Goal: among 13 films with (010) faces, find one with an electron affinity of 6.259 eV within 0.200 eV. The electron affinity is computed with r2SCAN in GPAW for one candidate after another. For each candidate, the band gap is known from earlier calculations:

```json
[
  {"candidate": "ZrO2(010)", "crystal structure": "P2_1/c", "film": "7.8 Å", "band gap (eV)": 2.5},
  {"candidate": "Ga3As2P(010)", "crystal structure": "Imm2", "film": "5.9 Å", "band gap (eV)": 0.7},
  {"candidate": "HfSnO4(010)", "crystal structure": "Pnc2", "film": "7.3 Å", "band gap (eV)": 2.9},
  {"candidate": "TaNbO5(010)", "crystal structure": "P2_1/m", "film": "5.7 Å", "band gap (eV)": 2.7},
  {"candidate": "AlGa2Sb2As(010)", "crystal structure": "Imm2", "film": "8.6 Å", "band gap (eV)": 1.0},
  {"candidate": "CaH2(010)", "crystal structure": "Pnma", "film": "5.3 Å", "band gap (eV)": 3.9},
  {"candidate": "Au2O3(010)", "crystal structure": "Fdd2", "film": "12.8 Å", "band gap (eV)": 0.4},
  {"candidate": "ScInN2(010)", "crystal structure": "Pmmn", "film": "9.2 Å", "band gap (eV)": 1.7},
  {"candidate": "GeSnN2(010)", "crystal structure": "Ima2", "film": "3.8 Å", "band gap (eV)": 1.2},
  {"candidate": "MgPbS2(010)", "crystal structure": "Pmmn", "film": "8.5 Å", "band gap (eV)": 1.6},
  {"candidate": "HfTiO4(010)", "crystal structure": "P2_12_12", "film": "10.1 Å", "band gap (eV)": 3.2},
  {"candidate": "AlBN2(010)", "crystal structure": "Cm", "film": "5.3 Å", "band gap (eV)": 2.4},
  {"candidate": "InAlN2(010)", "crystal structure": "Cm", "film": "8.3 Å", "band gap (eV)": 1.4}
]
```

Earlier results for films with (010) faces show that those with a larger band gap mostly have a smaller electron affinity. This relation guides the choice among the candidates.

For AlBN2(010), the first candidate, I get 2.745 eV. That is too low, so the next candidate should have a smaller band gap. I chose Au2O3(010), whose band gap is 0.4 eV. It gives 6.256 eV. That settles it: Au2O3(010) gives 6.256 eV, which meets the target. Total: two runs.